### Searching among films that contain caesium for a given ionisation energy

This search looked for a crystal among 9 films that contain caesium with an ionisation energy of 6.19 eV, within 0.20 eV. The ionisation energy was computed one candidate at a time, with r2SCAN in VASP. All crystals had first been relaxed with PBE, and these structures were then used for the calculations.

For each candidate, the band gap was known from earlier calculations. The values were as follows.

| candidate | crystal structure | film | band gap (eV) |
|---|---|---|---|
| CsRb2I3(110) | – | 10 Å, Rb at the surface | 3.7 |
| Cs2SnCl6(100) | Fm-3m | 11.4 Å | 3.1 |
| CsH(110) | CsCl type | 13.6 Å | 2.6 |
| CsTl2I3(110) | – | 10 Å, Tl at the surface | 2.1 |
| CsMgCl3(11-20) | – | 7 Å, Cl at the surface | 5.6 |
| CsNa2BO3(100) | – | 9 Å, O at the surface | 2.3 |
| CsRbO(11-20) | – | 8 Å, Rb at the surface | 0.6 |
| Cs2RbTlI4(11-20) | – | 11 Å, Tl at the surface | 3.9 |
| CsK2I3(110) | – | 10 Å, K at the surface | 3.6 |

The choice was guided by earlier results for films that contain caesium, in which a larger band gap was mostly found together with a higher ionisation energy. For the first candidate, CsNa2BO3(100), the ionisation energy was 4.19 eV. This was too low, so a crystal with a larger band gap was chosen next: Cs2RbTlI4(11-20), whose band gap was 3.9 eV. It gave 5.59 eV. To bring the value up, a candidate with a larger band gap was needed. The choice was CsMgCl3(11-20), at 5.6 eV, and its result was 7.11 eV. The search was stopped because no untried candidate had a band gap between 3.9 eV and 5.6 eV, which was the range where the results and the search rule placed the wanted crystal. The nearest value found was 5.59 eV, for Cs2RbTlI4(11-20).